Goal: find the biaxial strain in the (0001) plane that gives InGaZnO4 (R3m) a volume per atom of 12.332 Å³, to within 0.010 Å³. Method: PBE in the unnamed code. The available settings are 0, +0.8, +1.6 and +2.4 %. No other values can be run.

The first run is at 0 %. It gives 12.128 Å³.
The value so far is too low. Since stretching a crystal usually gives it more volume, the next setting is +0.8 %. It gives 12.229 Å³.
The linear estimate from the last two runs is about +1.62 %. We take +1.6 %, the closest available setting. The result is 12.329 Å³.
The result lies within the tolerance, so the search is over.